Using VASP with r2SCAN+rVV10, we screen 8 crystals of space group P2/m one by one for a degree of spin polarisation near the Fermi level of 19.16 % within 2.00 %. Geometries come from an earlier relaxation with PBE+D3(BJ).

Known values of mean atomic mass for all candidates are given below.

| candidate | mean atomic mass (u) |
|---|---|
| VBiTe4 | 128 |
| TiPtTe4 | 126 |
| VGaSe2S2 | 57 |
| VPtTe2Se2 | 110 |
| VSnTe4 | 113 |
| VSnS4 | 50 |
| HfVSe4 | 91 |
| VSnSe4 | 81 |

For crystals of space group P2/m, earlier results link a higher mean atomic mass mostly to a lower degree of spin polarisation near the Fermi level. This guides the selection.

We start with VPtTe2Se2, whose degree of spin polarisation near the Fermi level comes out as 37.64 %. Too high. A higher mean atomic mass is needed, so VBiTe4 (mean atomic mass 128 u) is calculated, giving 18.62 %. This crystal fulfils the requirement, and the search is complete after two runs.